We search 13 crystals that contain silicon for a minimum direct gap of 4.6 eV, allowing a deviation of 0.2 eV. The calculations, one candidate at a time, use PBE in CP2K.

Before starting, we gather the formation energy of each candidate from earlier calculations in the following table.

| candidate | structure | formation energy (eV/atom) |
|---|---|---|
| HfSi2Ge3 | P3m1 | 0.2290 |
| Si3Pb2C5 | R3m | 0.7346 |
| ZrSi4C5 | I-4 | -0.1240 |
| Ti5SiN8 | I-4 | -1.2410 |
| HfSi4C5 | I-4m2 | -0.1517 |
| HfSiGe2O8 | C2 | -2.2309 |
| ZrSiO4 | C222_1 | -2.9990 |
| SiGeO4 | P2 | -2.0797 |
| SiSn3O8 | R-3 | -1.5508 |
| CaGaSiH | P3m1 | -0.3695 |
| Zr2Si3C5 | R3m | -0.0196 |
| Hf3Si3N8 | Imm2 | -1.1332 |
| Sc2TiSiO7 | Cm | -3.2121 |

Among crystals that contain silicon, earlier results show that the minimum direct gap is mostly smaller when the formation energy is higher, which gives us a sensible order in which to test the candidates.

The calculation for HfSiGe2O8, our first candidate, yields 4.2 eV. Since we are below the target, the next candidate should have a lower formation energy. We choose ZrSiO4, whose formation energy is -2.9990 eV/atom, and get 4.7 eV. That makes this crystal the one sought, and no further candidates need to be checked.